Dependence of the density of LaAlO3 (cubic perovskite) on the strain along [110] under uniaxial stress

At what strain along [110] under uniaxial stress does the density of LaAlO3 (cubic perovskite) come to 6.500 g/cm³, within 0.006 g/cm³? To find out, calculations were run with r2SCAN in the unnamed code. Calculations are available only at the settings 0, +1, +2 and +3 %.

A first calculation at +2 % gives a value of 6.464 g/cm³.

At this stage the value was too low. It is known that stretching a crystal usually lowers its density. The search therefore turned to +1 %, and the result was 6.502 g/cm³.

Since this value is within the tolerance of the target value, no further runs are needed.